Calculations with r2SCAN, performed in VASP 6.6.1, were used to establish at which biaxial strain in its plane the band gap of Mo2SeS3 (single layer) came to 1.84 eV within a tolerance of 0.02 eV. Runs were possible only at the following settings: -2.4, -1.2, 0, +1.2 and +2.4 %.

A first calculation was carried out at 0 % and gave 1.65 eV. The result fell short of the target. With only one run, the direction of change was not yet known, so a further run was made at +2.4 %, which gave 1.12 eV.

A linear estimate from the last two runs placed the target near −0.9 %. The run was made at the closest available setting, −1.2 %, and gave 1.83 eV. This met the target of 1.84 eV within the tolerance, and no further runs were made.